Which of 13 crystals that contain oxygen has a formation energy of -2.44 eV/atom, within 0.06 eV/atom? We calculate formation energy for one candidate at a time, at the PBE+D4 level with CP2K 2026.2.

As a starting point, the table below gives the volume per atom of each candidate from earlier calculations.

| candidate | volume per atom (Å³) |
|---|---|
| Na2CO3 (C2/m) | 11.7 |
| Sb2S2O (P4/nmm) | 20.1 |
| NaCaO2 (P4/mmm) | 13.8 |
| BiPO4 (P2_1/c) | 12.6 |
| AgBiTeO (P4/nmm) | 21.1 |
| CaO2 (I4/mmm) | 12.3 |
| Li2AlGaO4 (Pc) | 10.5 |
| CsAgO (I4/mmm) | 27.6 |
| Cu2BiSbO4 (P2_1/m) | 14.5 |
| HgO (Imm2) | 17.7 |
| CaLiO2 (P4/mmm) | 11.7 |
| In2SiO5 (Pnma) | 13.7 |
| RbAgO (I4/mmm) | 24.9 |

The choice of candidates relies on a trend from earlier results for crystals that contain oxygen: a larger volume per atom mostly goes with a higher formation energy. The first candidate, AgBiTeO, gives a formation energy of -0.63 eV/atom. Since the value is too high, Li2AlGaO4 is tried next, having a smaller volume per atom of 10.5 Å³. It yields -2.43 eV/atom. Li2AlGaO4 meets the target with -2.43 eV/atom, after two runs.